The question is which strain along [1-100] under uniaxial stress brings the volume per atom of As (R-3m) to 21.088 Å³ within 0.020 Å³. I calculate this with PBE+D3(BJ) in VASP 6.6.1. The available settings are -2.4, -1.2, 0, +1.2 and +2.4 %, and I have no runs between them.

My first run is at 0 % and yields 20.927 Å³. Because stretching a crystal usually gives it more volume and the current value is too low, the next setting to try is +2.4 %. It gives 21.096 Å³. This falls within the tolerance, so I ended the search. By interpolation between the runs, the value would be exactly 21.088 Å³ at about +2.29 %.